To determine at which biaxial strain in the (010) plane the mean nearest-neighbour distance of Zn2CdHgS4 (Cm) comes to 2.3745 Å (within 0.0020 Å), we performed a series of Stillinger-Weber calculations with LAMMPS 22 Jul 2025. Runs can be carried out only at -3.6, -2.4, -1.2 and 0 %, with no intermediate settings.

The search starts at -2.4 % with a result of 2.3614 Å. With the current value too low, the choice of the next setting follows from the fact that stretching a crystal usually moves its atoms apart. Accordingly, -1.2 % is calculated next and yields 2.3732 Å. The value is within the tolerance, which ends the search.